We seek the biaxial strain in the (0001) plane at which BiSbTeSe2 (R3m) attains a volume per atom of 28.4 Å³ to within 0.1 Å³, determining it through LDA calculations in CP2K. Calculations are available only at -1.2, 0, +1.2 and +2.4 %, so the answer has to be drawn from these settings.

Starting at -1.2 %, one obtains 27.8 Å³.

The result so far was too low, and since stretching a crystal usually gives it more volume, the next run used 0 %, which gave 28.2 Å³.

Moving in the right direction without yet reaching the target, the search proceeds to +2.4 %, where the result is 28.8 Å³.

A straight line through the last two runs reaches the target at about +0.8 %, and the nearest available setting, +1.2 %, gives 28.5 Å³.

As this result falls within the tolerance around the target of 28.4 Å³, the search stopped at this point.